The runs below search for the biaxial strain in the (001) plane that gives FeB (Pnma) an in-plane stress of 4.4 GPa, allowing 1.0 GPa either way. They were done with PBE in VASP. The data set contains runs for -2, -1, +1 and +2 %, and for no other settings.

At -1 %, the first calculation gives -5.1 GPa. Because more stretching needs more tensile stress, a value that is too low tells us which side to search next. The next setting is +2 %, with a result of 9.6 GPa.

A straight line through the last two runs reaches the target at about +0.9 %. The nearest available setting is +1 %, which gives 4.9 GPa. This is within the tolerance, and the search ends after three runs.